Search over pressure for a given elastic constant C13 in ZnS (wurtzite)

Calculations with PET-OMAD-S in UPET 0.3.1 serve to determine the pressure at which ZnS (wurtzite) reaches an elastic constant C13 of 42.7 GPa, within 2.0 GPa. Calculations can be carried out only at the following settings: 0, 2.5, 5 and 7.5 GPa.

The search starts at 7.5 GPa, which gives 75.2 GPa. With the first run at the end of the available range and its result too high, all remaining candidates lie on one side. 5 GPa is tried next and gives 64.2 GPa. The last two runs, joined by a straight line, put the target near 0.1 GPa. 0 GPa is the closest available setting and gives 42.4 GPa. This meets the target of 42.7 GPa within the tolerance, and no further runs are needed after three runs.